Screening crystals of three elements by transverse speed of sound

Here I try to find, out of 11 crystals of three elements, one whose transverse speed of sound is 3.3 km/s within 0.1 km/s. Each candidate is calculated separately with MACE-MPA-0 in MACE 0.3.16.

I already have the mean atomic mass for every candidate, as listed here.

```
candidate  structure  mean atomic mass (u)
TaVO4         Pmn2_1                  49.3
LaLuSe3         Pnma                 110.2
LiMgH2        P4/mmm                   8.3
Zn2NiPt3        C2/m                 129.1
KSbO2           R-3m                  48.2
Al6PN5            Cm                  21.9
AlCd2Ni           Pm                  77.6
HfVO4         I4_1md                  48.9
Zr4HfN5         C2/m                  61.3
TiAlCo          I4mm                  44.6
ScCo3C         Pm-3m                  46.8
```

Earlier results for crystals of three elements show that those with a higher mean atomic mass mostly have a lower transverse speed of sound. I used this to choose among the candidates. The first candidate is LiMgH2, with a transverse speed of sound of 4.5 km/s. Too high, so next comes ScCo3C with a higher mean atomic mass of 46.8 u, giving 3.3 km/s. This crystal meets the target of 3.3 km/s, which ends the search.